Calculations with PBEsol, performed with the unnamed code, are used to establish at which strain along [11-20] under uniaxial stress the uniaxial stress of ZnO (wurtzite) comes to 0.733 GPa within 0.200 GPa. The settings open to calculation are restricted to -1.5, -0.75, +0.75 and +1.5 %.

A first calculation is made at -0.75 %, giving -0.859 GPa. The value obtained so far is too low. Since more stretching needs more tensile stress, the next run is made at +1.5 %, which gives 1.712 GPa. From a straight line through the two most recent results, the target is expected at about +0.64 %. At +0.75 %, the closest setting available, 0.861 GPa is obtained. This value lies within the tolerance of the target, so the search is concluded after three runs.